Finding the share of I replaced by H that gives NaI (rock salt) the wanted longitudinal speed of sound

To find at which share of I replaced by H the longitudinal speed of sound of NaI (rock salt) comes to 6.008 km/s, within 0.200 km/s, we ran calculations with PBEsol in Quantum ESPRESSO. Calculations can be run only at the following settings: 0, 25, 75 and 100 %.

We start at 75 %, which gives 4.124 km/s.

The result is too low. To see which way to move, a second run is made at 25 %, giving 3.028 km/s.

That step was in the wrong direction. We turn around and run at 100 %, which gives 5.947 km/s.

That is within the accepted range of the target, so the search finishes here.